I want the band gap of Ge2SeS (single layer) to come to 1.544 eV, within 0.020 eV, and I search for the biaxial strain in its plane that achieves this with WC calculations in FLEUR MaX-R8.1. I took crystal structures that had already been relaxed with PBE. For this exercise, runs are possible at 0, +1.2, +2.4 and +4.8 % only.

I start at 0 % and get 1.288 eV. Because the first setting was already the last one available in its direction, a value that is too low leaves me with one side to search. I pick +2.4 % and obtain 1.476 eV. The direction is right but the step was not large enough. I continue to +4.8 % and obtain 1.592 eV. I have to stop without a setting that fits. +2.4 % and +4.8 % sit next to each other and bracket 1.544 eV, but each result is outside the tolerance. Of the two, +4.8 % comes closest at 1.592 eV. On a straight line between them, the target would be met at about +3.8 %.